This entry searches 8 crystals that contain indium for one with a band gap of 2.0 eV, within 0.1 eV. Each candidate is calculated in turn with LDA in GPAW. The structures used here come from an earlier relaxation with r2SCAN. For every candidate, the mean atomic mass is known in advance. Here it is:

| candidate | mean atomic mass (u) |
|---|---|
| Ga4InP5 (Cm) | 54.86 |
| Sc2Al3InN6 (C2/m) | 30.81 |
| Al5InAs6 (P3m1) | 58.27 |
| LuAl2InO6 (R3) | 43.97 |
| Al3GaIn2As3N3 (Cm) | 53.92 |
| In4CuAu (P4/mmm) | 119.97 |
| In2PN (Pmc2_1) | 68.66 |
| RbKInCuCl6 (R-3m) | 51.56 |

Among crystals that contain indium, a higher mean atomic mass has mostly gone with a smaller band gap in earlier results. That is a useful guide for picking the next candidate. Starting with In4CuAu, the calculation gives 0.0 eV. Since the result is below the target, a crystal with a lower mean atomic mass comes next. In2PN, at 68.66 u, gives 0.0 eV. Too low. Moving to a lower mean atomic mass, the next choice is Sc2Al3InN6 (30.81 u), which yields 2.0 eV. That is close enough to 2.0 eV, which makes this the crystal the search was after.